Target mean nearest-neighbour distance of GaInN2 (Cm): scan over share of In replaced by Sc

This search looked for the share of In replaced by Sc at which GaInN2 (Cm) had a mean nearest-neighbour distance of 1.9951 Å, within 0.0010 Å. All runs used PET-MAD-S 1.6 in UPET. The available settings were 0, 25, 50, 75 and 100 %, and no runs were made at other values.

Starting at 100 %, the calculation returned 1.9766 Å.
The first result, obtained at the end of the available range, was too low. Only one direction was left to search, and 75 % was tried next. It gave 1.9900 Å.
The change was in the right direction but too small, so we went on to 50 % and obtained 1.9952 Å.
This was close enough to the target, and we stopped the search at that point.
Interpolation between the runs placed the exact value of 1.9951 Å at about 50.5 %.

Each run described above appears in the table that follows, in the order in which it was carried out.

| share replaced (%) | mean nearest-neighbour distance (Å) |
|---|---|
| 100 | 1.9766 |
| 75 | 1.9900 |
| 50 | 1.9952 |